## The biaxial strain in the (110) plane at which InP (zinc blende) reaches a given strain normal to the plane

For InP (zinc blende), the question is which biaxial strain in the (110) plane brings the strain normal to the plane to 0.703 %, within 0.200 %. Runs with MACE-MPA-0 in MACE settle it. Only a discrete set of settings can be examined here, namely -2, -1, +1 and +2 %.

We begin at -2 % and obtain 1.732 %.

It helps here to recall that a crystal that is stretched in a plane usually gets thinner across it. The value obtained so far is too high, so the next run uses +1 %, on the side this indicates, and yields -0.792 %.

The last two runs, joined by a straight line, point to roughly -0.8 %. At -1 %, the nearest available setting, the result is 0.842 %.

This lies within the tolerance of the target, so the search ends after three runs.